The task is to find, among 10 crystals of space group P4/mmm, a crystal whose volume per atom is 23.750 Å³ to within 0.600 Å³. Each candidate is calculated in turn with PBEsol, using VASP. We can use the mean atomic mass, which is already known for all candidates, and which the table below lists.

\begin{tabular}{lr}
\hline
candidate & mean atomic mass (u) \\
\hline
Eu4AgAuGe2 & 132 \\
LuYIn6 & 119 \\
TaNb4VN6 & 57 \\
Ca2ZnCdO4 & 40 \\
NbVCN & 42 \\
MgZr2As3Cl & 67 \\
Sc2SeS & 50 \\
Ba2ZrVO6 & 51 \\
K2PtBr4 & 85 \\
FeNi2Pt & 92 \\
\hline
\end{tabular}

Among crystals of space group P4/mmm, earlier results show that the volume per atom is mostly larger when the mean atomic mass is higher, which gives us a sensible order in which to test the candidates.

We start with TaNb4VN6, whose volume per atom comes out as 10.223 Å³.

The result lies below the target. Following the rule of thumb, we pick a crystal whose mean atomic mass is higher, namely LuYIn6 (119 u), and obtain 23.476 Å³.

That makes this crystal the one sought, and no further candidates need to be checked.